Search among 11 crystals of space group P4/mmm for a shear modulus of 67.33 GPa, within 3.00 GPa. Each candidate is calculated separately with SevenNet-l3i5, using SevenNet 0.13.0. For each candidate, the mean nearest-neighbour distance is already available from previous calculations:

```
candidate	mean nearest-neighbour distance (Å)
CrW3O12	1.909
Al8CoNi3	2.439
NaTi2BiO6	2.096
YCd4AsO4	2.345
Ba2GaSbO6	2.170
CsZr2BiO6	2.262
Sr2NbGaO6	2.129
Ba2ZrHfO6	2.281
Ba2TiTaO6	2.188
La2AlFeO6	2.067
Sr2NbAsO6	2.169
```

Within crystals of space group P4/mmm, earlier results show that candidates with a larger mean nearest-neighbour distance mostly have a lower shear modulus. The next candidate is chosen accordingly.

For CrW3O12, the first candidate, the calculated shear modulus is 92.98 GPa. Since the value exceeds the target, we move to a larger mean nearest-neighbour distance and take La2AlFeO6, whose mean nearest-neighbour distance is 2.067 Å. The result is 90.36 GPa. Too high. Next is a crystal with a larger mean nearest-neighbour distance, namely Ba2TiTaO6 (2.188 Å), which gives 88.54 GPa. The last result is too high, so the next candidate has a larger mean nearest-neighbour distance: YCd4AsO4, with 2.345 Å. It gives 28.71 GPa. A line through the last two points meets the target at a mean nearest-neighbour distance of about 2.244 Å. CsZr2BiO6, with 2.262 Å, lies closest and yields 66.23 GPa. This crystal meets the target 67.33 GPa within the tolerance, so it is the one sought. The search ends after five runs.